**Finding the biaxial strain in the (100) plane at which CoNiPt2 (Cmmm) reaches a set mean nearest-neighbour distance**

The aim is to find the biaxial strain in the (100) plane at which CoNiPt2 (Cmmm) has a mean nearest-neighbour distance of 2.631 Å, to within 0.002 Å. The runs use PBEsol in GPAW 26.7.0. Only the settings -0.75, 0, +0.75 and +1.5 % are available, so the search is limited to these values.

Run one is at 0 %. It gives 2.609 Å. The current value is too low. From physics, stretching a crystal usually moves its atoms apart. That points us to +0.75 %, and the run gives 2.619 Å. The linear estimate from the last two runs puts the target near +1.65 %. We run at +1.5 %, the closest setting available, and get 2.630 Å. The result matches the target within the tolerance, so we stop here.

The runs described above are summarized below in the order they were performed.

\begin{tabular}{lr}
\hline
strain (\%) & mean nearest-neighbour distance (Å) \\
\hline
0 & 2.609 \\
0.75 & 2.619 \\
1.5 & 2.630 \\
\hline
\end{tabular}